# How the pressure controls the volume per atom of ZnPt (P4/mmm)

The question here is at which pressure the volume per atom of ZnPt (P4/mmm) reaches 13.893 Å³, within 0.030 Å³, and we answer it with r2SCAN calculations in GPAW 26.7.0. What we have to work with is a fixed set of settings, namely 0, 2.5, 5 and 7.5 GPa.

We start at 0 GPa, which gives 14.236 Å³. The value so far is too high, and since pressure lowers the volume per atom, the next setting to try is 2.5 GPa, which gives 14.056 Å³. A straight line through the last two runs reaches the target at about 4.8 GPa. The nearest setting we can use is 5 GPa, and it gives 13.888 Å³. So we have hit the target of 13.893 Å³ within the tolerance, and it took three runs in total.

Below, the runs we just went through are gathered into a single table, kept in the order they were done.

```
pressure (GPa)  volume per atom (Å³)
0                             14.236
2.5                           14.056
5                             13.888
```